**Selection of a crystal with a specified maximum zone-centre phonon frequency without LO shift from crystals with the half-Heusler structure**

The aim was to identify, among 11 crystals with the half-Heusler structure, a crystal whose maximum zone-centre phonon frequency without LO shift equals 266.19 cm⁻¹ to within 6.00 cm⁻¹. Calculations at the r2SCAN level were run with VASP 6.6.1 for one candidate at a time.

The candidates are listed below together with their volume per atom, taken from earlier calculations.

```
candidate  volume per atom (Å³)
MgNiBi                   19.910
YNiBi                    22.426
ScNiP                    15.081
TiPtGe                   17.545
LuNiSb                   20.180
MgAgSb                   22.960
YPtBi                    25.128
RuMoSi                   16.123
YPdBi                    24.964
YPdGe                    21.784
NbFeSb                   17.318
```

Among crystals with the half-Heusler structure, a larger volume per atom has mostly been found together with a lower maximum zone-centre phonon frequency without LO shift in earlier results. The choice of the next candidate is guided by this.

A first calculation for TiPtGe gave 251.40 cm⁻¹. A result below the target was obtained, so RuMoSi was selected, having a smaller volume per atom of 16.123 Å³. The calculation gave 311.72 cm⁻¹. Drawing a straight line through the previous two results pointed to a volume per atom of about 17.196 Å³. Among those left, NbFeSb (17.318 Å³) was closest. Its result was 266.14 cm⁻¹. This crystal meets the tolerance and is recorded as the result of the search, which required three runs.